Using UPET 0.3.1 with PET-OMat-S, we calculate the Debye temperature of 13 crystals of three elements one by one until one comes to 629 K, within 20 K.

Known values of the volume per atom, from earlier calculations, are as follows:

```
candidate,structure,volume per atom (Å³)
CdPb2Se3,Immm,27.922
HfCuN2,I4_1/amd,11.573
Hf4CN2,I-4m2,13.566
CaTlF3,cubic perovskite,18.365
TiNbO4,Pc,11.570
B4PN3,Pm,7.335
TaVC2,R-3m,10.188
HfTi5Sn4,P4/m,20.035
Cr2AlN,P6_3/mmc,11.035
Ge5Sn2C,R3m,23.355
GdAgPb,P6_3/mmc,25.508
LiTiS2,R-3m,16.061
GeSeS,Imma,21.758
```

Earlier results for crystals of three elements show that those with a larger volume per atom mostly have a lower Debye temperature. This guides the choice of candidates.

1. The first candidate is B4PN3, and its Debye temperature comes out as 1440 K.
2. To bring the value down, the next candidate has a larger volume per atom. This is Ge5Sn2C at 23.355 Å³, giving 301 K.
3. A linear estimate from the last two results gives a volume per atom of about 18.742 Å³. The closest remaining candidate is CaTlF3, at 18.365 Å³, which yields 263 K.
4. Against the rule of thumb, CaTlF3 took the value further from the target. The volume per atom alone does not decide the outcome, and we go on. To raise the value, the next candidate has a smaller volume per atom. This is Cr2AlN at 11.035 Å³, giving 519 K.
5. Linear estimate from the last two results: a volume per atom of about 7.885 Å³. The nearest remaining candidate, TaVC2 at 10.188 Å³, gives 635 K.

With this, the crystal that was looked for is found.